The goal is to find the pressure that gives MgFePbH6 (F-43m) a band gap of 0.22 eV, within 0.02 eV. Calculations with PBEsol in VASP are used for this. The calculations can only be done at 0, 4, 8 and 12 GPa.

The first calculation is at 4 GPa. The result is 0.45 eV. This is too high. One result is not enough to tell which way to change the setting. I therefore tried 8 GPa, which gives 0.34 eV. A straight line through the last two runs reaches the target at about 12.4 GPa. The nearest available setting is 12 GPa. It gives 0.22 eV. The result matches 0.22 eV within the tolerance. So the search stops after three runs.